The search looks among 8 crystals of space group R-3m that contain oxygen for one with a minimum optical phonon frequency of 128.42 cm⁻¹, to within 3.00 cm⁻¹. Candidates are calculated one after the other with vdW-DF-cx in SIESTA. Below, each candidate is listed with its mean atomic mass, which is known beforehand.

| candidate | mean atomic mass (u) |
|---|---|
| Cu3AgO2 | 55.08 |
| Ba2CuO2F | 64.87 |
| AgBiO2 | 87.21 |
| Ca2O | 32.05 |
| GaAgO2 | 52.40 |
| InAgO2 | 63.67 |
| LiCoO2 | 24.47 |
| GaCuO2 | 41.32 |

The choice is guided by a trend seen in earlier results for crystals of space group R-3m that contain oxygen: those with a higher mean atomic mass mostly show a lower minimum optical phonon frequency. The search starts with Cu3AgO2, whose minimum optical phonon frequency comes out as 60.72 cm⁻¹. Too low, so GaCuO2 is tried next, with a lower mean atomic mass of 41.32 u. Its result is 106.65 cm⁻¹. Joining the last two results with a straight line points to a mean atomic mass of roughly 34.80 u. Of those left, Ca2O, at 32.05 u, is nearest. It gives 129.19 cm⁻¹. This crystal is the one that was looked for, so the search ends after three runs.